Finding a set surface energy among films that contain indium

Aim: find which of 11 films that contain indium has a surface energy of 1.8 J/m², within 0.1 J/m². The surface energy is calculated with PBEsol in VASP, one candidate at a time.

Table: mean nearest-neighbour distance for each candidate, from earlier calculations.

```json
[
  {"candidate": "InS(010)", "crystal structure": "Pnnm", "film": "10.7 Å", "mean nearest-neighbour distance (Å)": 2.57},
  {"candidate": "Ga4InAs2P3(11-20)", "crystal structure": "R3m", "film": "6.0 Å", "mean nearest-neighbour distance (Å)": 2.38},
  {"candidate": "InAlN2(100)", "crystal structure": "Pmn2_1", "film": "4.9 Å", "mean nearest-neighbour distance (Å)": 1.90},
  {"candidate": "In3As2P(100)", "crystal structure": "Imm2", "film": "4.3 Å", "mean nearest-neighbour distance (Å)": 2.53},
  {"candidate": "ScInO3(100)", "crystal structure": "C2/m", "film": "23.0 Å", "mean nearest-neighbour distance (Å)": 2.05},
  {"candidate": "Sc2GaInN4(110)", "crystal structure": "P4/mmm", "film": "4.5 Å", "mean nearest-neighbour distance (Å)": 2.12},
  {"candidate": "Sc2InN3(001)", "crystal structure": "Immm", "film": "19.2 Å", "mean nearest-neighbour distance (Å)": 2.19},
  {"candidate": "In5As4P(11-20)", "crystal structure": "R3m", "film": "6.4 Å", "mean nearest-neighbour distance (Å)": 2.60},
  {"candidate": "In4NiAg(100)", "crystal structure": "I422", "film": "13.3 Å", "mean nearest-neighbour distance (Å)": 2.68},
  {"candidate": "NaInSe2(11-20)", "crystal structure": "R-3m", "film": "9.9 Å", "mean nearest-neighbour distance (Å)": 2.70},
  {"candidate": "InAs(11-20)", "crystal structure": "wurtzite", "film": "8.6 Å", "mean nearest-neighbour distance (Å)": 2.61}
]
```

Earlier results for films that contain indium show a trend. Those with a larger mean nearest-neighbour distance mostly have a lower surface energy. This guides the choice of candidates. InAs(11-20) is calculated first. The surface energy is 0.5 J/m². This is too low. The next choice is Sc2GaInN4(110), whose mean nearest-neighbour distance is smaller, at 2.12 Å. It gives 1.0 J/m². Below the target. Next candidate: InAlN2(100), with a smaller mean nearest-neighbour distance of 1.90 Å. Result: 1.8 J/m². It meets the target of 1.8 J/m² within the tolerance. The search stops after three runs.